Calculations with SevenNet-l3i5 in SevenNet were made one candidate at a time to find which of 16 crystals that contain beryllium had a formation energy of -2.923 eV/atom, with a tolerance of 0.100 eV/atom. Values of the mean nearest-neighbour distance, known for each candidate from earlier work, are given in the table below.

| candidate | structure | mean nearest-neighbour distance (Å) |
|---|---|---|
| MgBeSi2As4 | I-4 | 2.360 |
| BeNi | CsCl type | 2.256 |
| MgBeGe2As4 | I-4 | 2.376 |
| BeO | P4_2/mnm | 1.627 |
| Na2BeO2 | I4/mmm | 1.813 |
| ZnBeSe2 | I-42d | 2.315 |
| BeAg4O6 | R-3m | 1.996 |
| Be2Hg2SeS3 | P3m1 | 2.301 |
| KBe2BCl2O3 | R32 | 1.794 |
| ZnBe2F6 | C222 | 1.597 |
| MgBe3O4 | P3m1 | 1.659 |
| MgBePb2As4 | I-4 | 2.443 |
| BeH2 | P3_121 | 1.433 |
| KBe2BBr2O3 | R32 | 1.849 |
| RbBe2BO3F2 | R32 | 1.623 |
| Zn2Be2TeSe3 | Pmm2 | 2.355 |

Earlier results for crystals that contain beryllium had shown that those with a larger mean nearest-neighbour distance mostly had a higher formation energy, and this guided the choice. The first candidate was KBe2BCl2O3, whose formation energy came out at -2.379 eV/atom. This was too high, so a crystal with a smaller mean nearest-neighbour distance was taken next: BeO, whose mean nearest-neighbour distance was 1.627 Å. It gave -2.745 eV/atom. A straight line through the two most recent results met the target at a mean nearest-neighbour distance of about 1.546 Å. Since ZnBe2F6 came nearest with 1.597 Å, it was taken next and gave -2.956 eV/atom. This crystal matched the target, and the search was complete after three runs.